**Biaxial strain in the (110) plane and the volume per atom of CaLi2ZrAs4 (P4mm)**

Calculations with LAK in VASP 6.6.1 are used to find the biaxial strain in the (110) plane at which CaLi2ZrAs4 (P4mm) attains a volume per atom of 20.00 Å³, to within 0.03 Å³. Calculations are available only at the settings -0.75, 0, +0.75 and +1.5 %.

At 0 %, the initial run gives 19.60 Å³. Physical reasoning fixes the next step. The present value is too low, and stretching a crystal usually gives it more volume, so the search continues with +0.75 %, giving 19.78 Å³. A straight line through the last two runs reaches the target at about +1.67 %. The nearest available setting is +1.5 %, which gives 20.00 Å³. This value lies within the tolerance of the target, so the search stops here.